**A screen of crystals of space group Cmmm by static permittivity**

The aim is to find, among 11 crystals of space group Cmmm, a crystal whose static permittivity is 11.9 to within 1.0. Candidates were calculated one after another using PBEsol in VASP. Earlier calculations provide the minimum direct gap for every candidate, as given in the following table.

| candidate | minimum direct gap (eV) |
|---|---|
| Mg7ZnO8 | 3.8 |
| HfSiGe2O8 | 2.3 |
| Ca3CdO4 | 2.8 |
| TiGe3O8 | 1.8 |
| ScTaO4 | 2.5 |
| LiAlF4 | 7.5 |
| HfGe3O8 | 1.9 |
| ZrGe3O8 | 1.8 |
| TaAlO4 | 1.8 |
| TiGe2SnO8 | 1.9 |
| Mg5ZnO6 | 3.8 |

Within crystals of space group Cmmm, the minimum direct gap and the static permittivity have mostly moved in opposite directions in earlier results, those with a larger minimum direct gap having a lower static permittivity. The next candidate is chosen accordingly.

Starting with TiGe2SnO8, the result is 22.7.

To lower the result, a candidate with a larger minimum direct gap is needed. ScTaO4, at 2.5 eV, gives 120.3.

Against the rule of thumb, ScTaO4 takes the result further from the target. This indicates that the minimum direct gap does not account for everything, and the search is continued. As the result exceeds the target, the search moves to a larger minimum direct gap. The next candidate, LiAlF4 (7.5 eV), yields 6.5.

The value lies below the target. Mg7ZnO8, whose minimum direct gap is smaller at 3.8 eV, is therefore calculated next and gives 11.2.

This crystal meets the target within the tolerance and is the one sought.